There are 11 crystals of space group Im-3m to choose from. We look for one with an elastic constant C44 of 82 GPa, within 2 GPa, calculating one candidate at a time with EAM in LAMMPS. For each candidate, the volume per atom is already known from previous calculations. The table below shows these values.

<table>
<tr><th>candidate</th><th>volume per atom (Å³)</th></tr>
<tr><td>Ta7Ag</td><td>18.115</td></tr>
<tr><td>Fe4Co3Ni</td><td>11.409</td></tr>
<tr><td>Fe5W3</td><td>12.990</td></tr>
<tr><td>Ta5W3</td><td>17.049</td></tr>
<tr><td>FeMo7</td><td>15.195</td></tr>
<tr><td>Fe4Co3Pt</td><td>11.413</td></tr>
<tr><td>Fe4Co3Pd</td><td>11.822</td></tr>
<tr><td>AgMo7</td><td>15.943</td></tr>
<tr><td>Au7W</td><td>17.286</td></tr>
<tr><td>Ta3Mo5</td><td>16.392</td></tr>
<tr><td>Ag5W3</td><td>16.696</td></tr>
</table>

Among crystals of space group Im-3m, a larger volume per atom has in earlier results mostly gone together with a lower elastic constant C44. The search draws on this tendency. The first candidate is Ta5W3. Its elastic constant C44 comes out as 111 GPa. This is too high, so a crystal with a larger volume per atom comes next. It is Ta7Ag, with a volume per atom of 18.115 Å³, and it gives 82 GPa. This lies within the tolerance. This crystal is the one that was sought.